**Search over strain along [11-20] under uniaxial stress for a target band gap in AlN (wurtzite)**

Below, the strain along [11-20] under uniaxial stress is varied for AlN (wurtzite) until its band gap lies within 0.010 eV of 4.180 eV. The calculations were done in CP2K with PBE+D3(BJ). Before these calculations, all structures had been relaxed with PBEsol. Calculations are available only at the following settings: 0, +1, +2 and +3 %.

A first calculation at +2 % yields 4.037 eV. The result is below the target. A single run does not tell us the direction, so a second one follows at 0 %, giving 4.182 eV. This is within the tolerance, so the search stops here.